The aim is to find the pressure at which Ga3Pt5 (Cmmm) has a density of 17.2 g/cm³, within 0.1 g/cm³. The runs use PBE in Quantum ESPRESSO. Runs can be made at 0, 5, 10 and 15 GPa only.

The search starts at 0 GPa. This gives 16.1 g/cm³.

The last result was too low. In general, pressure raises the density. This led to 10 GPa as the next setting, with a result of 16.9 g/cm³.

By a linear estimate, the target lies at about 13.8 GPa. The run is made at 15 GPa, the nearest possible setting. It yields 17.2 g/cm³.

This is close enough to the target. The search took three runs in all.